For GaAs (zinc blende), the share of As replaced by N is sought at which the Young's modulus equals 112.69 GPa to within 2.00 GPa. The runs use PBEsol in VASP 6.6.1. Calculations can be done at 0, 25, 50, 75 and 100 % and at no other setting.

Starting at 100 %, the result is 268.46 GPa. A value that is too high at the outermost setting leaves a single direction open. The search therefore continues with 50 % and obtains 120.08 GPa. The last step went the right way but not far enough, so the next run is at 0 %, further on. It gives 106.86 GPa. A straight line through the last two runs reaches the target at about 22 %. The nearest setting available is 25 %, which gives 112.00 GPa. With this value the target of 112.69 GPa is met, and no further run is needed.

The runs discussed so far appear in the table below, in chronological order.

| share replaced (%) | Young's modulus (GPa) |
|---|---|
| 100 | 268.46 |
| 50 | 120.08 |
| 0 | 106.86 |
| 25 | 112.00 |